## Searching crystals that contain yttrium for one with the wanted Young's modulus

Here is the search for a Young's modulus of 49.4 GPa, within 5.0 GPa, among 10 crystals that contain yttrium. The Young's modulus was calculated for one candidate at a time, with MACE-MPA-0 in MACE.

The candidates' volumes per atom, from calculations done earlier, are set out in this table:

```
candidate	structure	volume per atom (Å³)
YScIn2N4	P2/m	13.1
YIn4N5	C2/m	13.4
LaYTi2O6	P4/mmm	12.1
YNiCu	Imma	16.2
YTiAl2O6	R3	10.4
Y2ScGaO6	R3	13.0
Ba2YNi4O8	Cmmm	13.9
YAlRu3Si	P6_3/mmc	16.5
YPdSn	half-Heusler	25.0
LaYAl2O6	Fm-3m	10.7
```

For crystals that contain yttrium, previous results suggest that where the volume per atom is larger, the Young's modulus is mostly lower. I let that guide the search.

First up was YNiCu, at 88.1 GPa. That is too high, so the next candidate had a larger volume per atom: YAlRu3Si, at 16.5 Å³. It gave 142.4 GPa. YAlRu3Si went the wrong way, contrary to the rule of thumb, which shows that the volume per atom is not the whole story. With the result too high, I turned to YPdSn, which has a larger volume per atom (25.0 Å³), and obtained 49.4 GPa. So this is the crystal in question, and the search ended after three runs.